**Finding the biaxial strain in the (0001) plane that gives AlBiO3 (R3m) a chosen strain normal to the plane**

In this part I wanted to find out at which biaxial strain in the (0001) plane the strain normal to the plane of AlBiO3 (R3m) reaches −0.228 %, within 0.050 %. To answer this I ran calculations with MACE-MPA-0 in MACE. I could only run the calculations at -2.4, -1.2, +1.2 and +2.4 %.

At −1.2 %, where I began, the value came out as 0.282 %. Because a crystal that is stretched in a plane usually gets thinner across it, and my value was too high, I tried +2.4 % next and obtained −0.436 %.

A linear estimate from the last two runs put the target at about +1.4 %. I could not use that value exactly, so I ran +1.2 % instead and obtained −0.241 %. That is close enough to the target of −0.228 %, and the search ended after three runs.